Task: among 8 crystals of three elements, find one with an effective hole mass of 0.37 mₑ, within 0.02 mₑ. Each candidate is calculated in turn with r2SCAN+D4 in the unnamed plane-wave code.

Earlier calculations give the band gap of each candidate. The table lists them.

```
candidate  structure  band gap (eV)
AgAuO           Cmme          0.779
Mg6Se5S        P-62m          3.256
Al2Se2S         Imm2          2.686
Zn5SeS4          R3m          2.195
Ga2TeSe        P-6m2          0.667
Al2AsP        P2_1/m          0.604
GaAuS2         I-42d          0.408
Bi4SeS5           Pm          0.962
```

The rule for crystals of three elements is simple. A larger band gap mostly comes with a larger effective hole mass. So band gap guides the search.

The calculation for Mg6Se5S comes first. It gives an effective hole mass of 0.50 mₑ.

This is too high, so we need a smaller band gap. Al2Se2S has 2.686 eV. Its result is 1.23 mₑ.

The rule of thumb did not hold for Al2Se2S. Its result moved away from the target. The band gap is not all that counts. The search goes on. Next is GaAuS2, whose band gap of 0.408 eV is smaller. Its result is 0.22 mₑ.

Linear estimate for the band gap: about 0.746 eV. Nearest remaining candidate: AgAuO, with 0.779 eV. Result: 0.36 mₑ.

This crystal matches the target. The search ends.